**Effect of biaxial strain in the (001) plane on the volume per atom of Zn2SeS (P-4m2)**

This section determines, by PBEsol calculations in Quantum ESPRESSO, the biaxial strain in the (001) plane for which the volume per atom of Zn2SeS (P-4m2) is 21.13 Å³, within 0.03 Å³. Runs are restricted to the settings 0, +1.5, +3 and +4.5 %.

The first run, at 0 %, gives 20.69 Å³. At this stage the result was too low. It is known that stretching a crystal usually gives it more volume. Accordingly, the search moved to +3 %, where the calculated value was 21.14 Å³. This satisfies the tolerance. In total the search comprised two runs. By interpolation between the calculated points, the setting for exactly 21.13 Å³ is about +2.93 %.